Question: at which biaxial strain in the (0001) plane does the minimum optical phonon frequency of LiRh (WC type) reach 124.5 cm⁻¹, within 1.0 cm⁻¹? Calculations with SevenNet-l3i5 in SevenNet are used to find out. The available settings are -3, -2, -1 and 0 %, and no others can be run.

The first setting tried is 0 %, which gives 131.0 cm⁻¹. First run used the outermost setting, and the value was too high. That leaves settings on one side only. Next: -2 %, which gives 115.6 cm⁻¹. On a linear estimate the target lies at about -0.8 %. The closest setting that can be run is -1 %: 124.2 cm⁻¹. Close enough to 124.5 cm⁻¹. Stopped after three runs.